The task was to determine at which biaxial strain in the (0001) plane SnSeS (P3m1) has a minimum direct gap of 2.1 eV to within 0.1 eV. I answered it with HSE06 runs in VASP. I took the structures from an earlier relaxation at the PBE+D3(BJ) level. My runs are restricted to a fixed set of settings, namely 0, +1, +2 and +3 %.

I began with a run at +2 %, which gave 1.5 eV. With the value too low and only one run done, I chose 0 % as a probe. It gave 2.1 eV. The result lies within the tolerance of the target, so no further runs are needed.